Finding a wanted minimum direct gap among crystals that contain fluorine

Which of 9 crystals that contain fluorine has a minimum direct gap of 4.62 eV, within 0.20 eV? To answer this, the minimum direct gap is computed with AM05, using ABINIT, for one candidate at a time. The following table summarizes the volume per atom of the candidates, as obtained in earlier calculations.

| candidate | volume per atom (Å³) |
|---|---|
| ScF3 (ReO3 type) | 16.46 |
| KBaF3 (cubic perovskite) | 20.37 |
| SnF2 (fluorite) | 16.51 |
| RbHgF3 (cubic perovskite) | 19.11 |
| BaLiF3 (cubic perovskite) | 12.72 |
| PbF2 (fluorite) | 17.38 |
| BaNaF3 (cubic perovskite) | 15.14 |
| BaAgF3 (cubic perovskite) | 18.46 |
| CdF2 (fluorite) | 13.17 |

The choice is guided by earlier results for crystals that contain fluorine, in which a larger volume per atom was mostly accompanied by a smaller minimum direct gap.

Starting with BaLiF3, the search obtains a minimum direct gap of 6.64 eV. Because the last result is too high, the search moves to a crystal with a larger volume per atom, namely BaNaF3 (15.14 Å³). The result is 6.12 eV. Since the result is above the target, a crystal with a larger volume per atom is chosen next. This is PbF2, whose volume per atom is 17.38 Å³, and its result is 4.55 eV. This is close enough to the target of 4.62 eV, and the search among the crystals ends here.